## Search for a target band gap among crystals of three elements

The aim was to find which of 10 crystals of three elements has a band gap of 2.3 eV, within 0.1 eV. Candidates were calculated one after another using SOGGA11-X in VASP. Before these calculations, the structures were relaxed with r2SCAN, which is a different method.

The table below gives the known mean atomic mass for each candidate.

| candidate | mean atomic mass (u) |
|---|---|
| ZrSnS4 (I-4) | 56.36 |
| Ga2BiSb (P-4m2) | 117.55 |
| SrPdTe (I4_1md) | 107.21 |
| SrZn2N2 (P-3m1) | 49.28 |
| Ga4BiP3 (P-43m) | 72.60 |
| YAgO2 (P6_3/mmc) | 57.19 |
| SrZn2As2 (P-3m1) | 73.64 |
| SrZn2P2 (P-3m1) | 56.07 |
| Ga4AsP3 (P-43m) | 55.84 |
| HfSnS4 (I-4) | 70.91 |

For crystals of three elements, earlier results indicate that the band gap is mostly smaller where the mean atomic mass is higher. The choice of candidates follows this trend.

The first calculation, for SrZn2P2, gave 3.1 eV.

Since the value was above the target, we chose a crystal with a higher mean atomic mass. The choice was HfSnS4, at 70.91 u, which gave 4.4 eV.

The value for HfSnS4 moved away from the target, which the rule of thumb did not predict. Other factors besides the mean atomic mass are involved. Since the value was above the target, we chose a crystal with a higher mean atomic mass. The choice was SrPdTe, at 107.21 u, which gave 2.3 eV.

It is therefore the crystal that was looked for. The search required three runs.